We had 10 crystals of four elements and wanted one with a density of 7.1 g/cm³, give or take 0.3 g/cm³. Each candidate took its own revTPSS calculation in VASP, one after the other.

For every candidate the mean atomic mass was on hand from the start, listed in the table below.

\begin{tabular}{lr}
\hline
candidate & mean atomic mass (u) \\
\hline
BaTi2PbO6 (I4mm) & 53.6 \\
Ca2ZrTiO6 (P4/mmm) & 31.5 \\
Sc3BePS4 (P-43m) & 33.7 \\
MgAlB2C2 (Pmm2) & 16.2 \\
TiPbSeO2 (Pmm2) & 73.2 \\
AlGa2InO6 (R3) & 37.7 \\
Ni2Pt2SiGe3 (Pm) & 94.2 \\
ZrHfSi2O8 (I-4) & 37.8 \\
HfTiCN (R3m) & 63.1 \\
HfTiPC (P3m1) & 67.3 \\
\hline
\end{tabular}

Earlier results for crystals of four elements showed that those with a higher mean atomic mass mostly had a higher density. We used that to guide the choice. Our first calculation was for ZrHfSi2O8 and gave a density of 6.4 g/cm³. To bring the value up, the next pick had a higher mean atomic mass. It was BaTi2PbO6, whose mean atomic mass was 53.6 u, and the result was 7.1 g/cm³. That matched the target of 7.1 g/cm³, and the search ended after two runs.